**Maximum zone-centre phonon frequency without LO shift among crystals of space group Pm-3m**

Among 9 crystals of space group Pm-3m, one is sought whose maximum zone-centre phonon frequency without LO shift equals 228 cm⁻¹, to within 20 cm⁻¹. Candidates are calculated one after another with PET-OMAD-S, using UPET.

Each candidate's mean atomic mass has been determined previously and is shown below.

\begin{tabular}{lr}
\hline
candidate & mean atomic mass (u) \\
\hline
Mg3NF3 & 21 \\
Sc3GaPb & 82 \\
Ge5As3 & 73 \\
Sc3TlC & 70 \\
La3TlC & 127 \\
Sr3PbO & 97 \\
Cd3PbS4 & 84 \\
MgNi3B & 42 \\
Y3TlC & 97 \\
\hline
\end{tabular}

For crystals of space group Pm-3m, the maximum zone-centre phonon frequency without LO shift has been found in most cases to decrease as the mean atomic mass increases, which informs the selection of the next candidate.

The initial candidate, Sc3GaPb, gives a value of 351 cm⁻¹. This result is too high, so a crystal with a higher mean atomic mass is taken next: Sr3PbO, whose mean atomic mass is 97 u. It gives 241 cm⁻¹. This crystal is therefore the one sought, and the search concludes.